This section searches 13 crystals of space group P4/mmm that contain bromine for one with a band gap of 2.39 eV to within 0.20 eV, calculating the band gap of each candidate in turn with PBE in GPAW.

The formation energy of each candidate, known from earlier calculations, is listed below.

```
candidate,formation energy (eV/atom)
KAgBr2,-0.9478
Na2BrF,-1.9887
CsPbBrCl2,-1.5090
Cs2BaPbBr6,-1.7412
CsSnBr2Cl,-1.3817
MgCuBiBr,-0.1393
CsTlI2Br,-1.0659
LiTlBr2,-1.0811
Cs2CdPbBr6,-1.3712
Cs2CdPbBr2Cl4,-1.4862
Rb2BrCl,-1.8591
LiInBr2,-0.9933
RbSnIBr2,-1.1886
```

Among crystals of space group P4/mmm that contain bromine, a higher formation energy mostly goes with a smaller band gap, according to earlier results. The choice of the next candidate follows this trend. The first candidate is CsPbBrCl2. Its band gap comes out as 1.81 eV. The value is below the target. The next candidate, Cs2BaPbBr6, has a lower formation energy (-1.7412 eV/atom) and gives 2.36 eV. This meets the target within the tolerance, and the search among the crystals ends here.